The aim is to find the pressure at which the mean nearest-neighbour distance of Co4Si3Ge (R3) reaches 2.3056 Å, within 0.0009 Å. This is determined by calculations with r2SCAN in GPAW. Calculations are available only at the following settings: 0, 2.5, 5 and 7.5 GPa.

At 0 GPa, the first run yields 2.3178 Å.

It is known that pressure usually brings the atoms closer together. As the value was too high, the search moved to 5 GPa, and the result was 2.3061 Å.

This is within the tolerance, and the search was stopped after two runs.